## CoBiS3 (P4mm): density of states near the Fermi level against strain along [001] under uniaxial stress

For CoBiS3 (P4mm), the density of states near the Fermi level depends on the strain along [001] under uniaxial stress. Using PBEsol in Quantum ESPRESSO 7.5, we search for the strain along [001] under uniaxial stress that gives 0.775 states/eV per atom, within 0.004 states/eV per atom. Consider only -2, -1, 0, +1 and +2 %, since runs at any other setting are not possible here.

The first run, at -1 %, gives 0.797 states/eV per atom. This is too high. One run does not show which direction lowers the value, so a second run is made at 0 %. It gives 0.774 states/eV per atom. This lies within the tolerance, and the search ends. An interpolation between the calculated points places an exact 0.775 states/eV per atom at roughly -0.04 %.